For SrFe2As2 (I4/mmm), which pressure gives a mean nearest-neighbour distance of 2.453 Å, within 0.003 Å? We answer this with calculations in UPET, using PET-OMAD-S. Only the settings 0, 2.5, 5 and 10 GPa are available for calculation.

Starting at 2.5 GPa, we obtain 2.464 Å. The value so far is too high. Since pressure usually brings the atoms closer together, the next setting to try is 5 GPa, which gives 2.451 Å. The result falls within the tolerance, so no further runs are needed. In all, two runs were made.